**Fe5Ni4Pt (P4/mmm): solving for the shear strain between [100] and [001] at a wanted mean nearest-neighbour distance**

For Fe5Ni4Pt (P4/mmm), I searched for the shear strain between [100] and [001] that gives a mean nearest-neighbour distance of 2.4734 Å within 0.0020 Å, using PBEsol in the unnamed code. There are no runs outside 0, +1.8, +3.6 and +5.4 %, so intermediate settings cannot be checked.

The initial calculation at 0 % gives 2.4893 Å. Result of the first run is too high, and it was taken at the outermost setting. The search therefore continues on the only side left, with +1.8 %, giving 2.4745 Å. That is within the tolerance of the target, so the search stops here after two runs.